For Ag (fcc), the pressure is varied until the volume per atom reaches 16.13 Å³ within 0.04 Å³. Each run is a PBEsol calculation in VASP. No values are stored for settings other than 0, 2, 4 and 6 GPa.

At 0 GPa, the starting run gives 16.64 Å³. It is known that pressure lowers the volume per atom. With the current value too high, the next setting is 2 GPa, and it gives 16.37 Å³.

By a linear estimate from the last two runs, the target lies at about 3.8 GPa. Running at 4 GPa, the nearest available setting, gives 16.13 Å³. With the target of 16.13 Å³ met within the tolerance, the search ends.